## Screening of sheets that contain hafnium with respect to electron affinity

For a set of 9 sheets that contain hafnium, a candidate with an electron affinity of 5.121 eV, within 0.050 eV, was sought. The calculations were performed with the unnamed plane-wave code and rVV10, one candidate at a time.

The mean nearest-neighbour distance of each candidate, as known from earlier calculations, is listed in the following table.

| candidate | form | mean nearest-neighbour distance (Å) |
|---|---|---|
| ZrHf2Se4S2 | single layer | 2.6286 |
| HfSn3S8 | single layer | 2.6015 |
| HfIn2Se3 | single layer | 2.7941 |
| HfTiSe2S2 | single layer | 2.5274 |
| Hf2TiSe4S2 | single layer | 2.5846 |
| HfTiGe2Te8 | single layer | 2.7644 |
| HfSe2 | 2 layers | 2.7057 |
| HfW2O8 | 3 layers | 1.8131 |
| Zr2Hf3SeS9 | 2 layers | 2.5788 |

Among sheets that contain hafnium, a larger mean nearest-neighbour distance has been found in earlier results to go mostly with a smaller electron affinity, and the selection was guided accordingly.

The search was started with HfSn3S8, giving 6.091 eV.

This result is too high, so a crystal with a larger mean nearest-neighbour distance was chosen next: HfTiGe2Te8, whose mean nearest-neighbour distance is 2.7644 Å. It gave 4.338 eV.

According to a linear estimate, the target corresponded to a mean nearest-neighbour distance of about 2.6916 Å. The next candidate was HfSe2 (2.7057 Å), which gave 5.150 eV.

Agreement within the tolerance was thereby obtained, and the search among the crystals was ended after three runs.